Progress report: thickness of a film with (0001) faces and the mean nearest-neighbour distance of Te (P3_221)

This part concerns Te (P3_221). Using PBE calculations in GPAW, I search for the thickness of a film with (0001) faces at which its mean nearest-neighbour distance is 2.8524 Å, give or take 0.0050 Å. My runs are restricted to 4, 9.9, 15.9 and 21.9 Å.

My first calculation was at 9.9 Å. The result is 2.8073 Å. The value is too low so far. With only one point the direction is unknown, so next I calculated at 21.9 Å and got 2.8604 Å. With the target bracketed by 9.9 Å and 21.9 Å, I chose 15.9 Å between them. The result is 2.8491 Å. This is within the tolerance, so I stopped the search after three runs.